# Selecting from crystals of three elements by elastic constant C11

Among 11 crystals of three elements, the search looks for an elastic constant C11 of 85.7 GPa, within 10.0 GPa. Each candidate is calculated in turn with RPBE in SIESTA 5.4.2.

For each candidate, the formation energy from earlier calculations is as follows.

| candidate | structure | formation energy (eV/atom) |
|---|---|---|
| Sc3AlO6 | R3 | -3.227 |
| NbGe2Sn | P-4m2 | 0.527 |
| Al4CoPt | I422 | -0.509 |
| YScN2 | P4/mmm | -1.786 |
| Al2SbAs | P-4m2 | -0.336 |
| NaLiHg | P-6m2 | -0.229 |
| BaAgBi | P6_3/mmc | -0.719 |
| TiNbCl6 | Fm-3m | -1.367 |
| BaAuBi | P6_3/mmc | -0.831 |
| Ge2SnPb | P-4m2 | 0.128 |
| Al2PN | P3m1 | -0.684 |

The choice is guided by earlier results for crystals of three elements: where the formation energy is higher, the elastic constant C11 is mostly lower. TiNbCl6 is run first and yields 113.1 GPa. The result exceeds the target, so the search moves to a higher formation energy: BaAuBi (-0.831 eV/atom) yields 85.0 GPa. This is the crystal that was sought, and the search ends.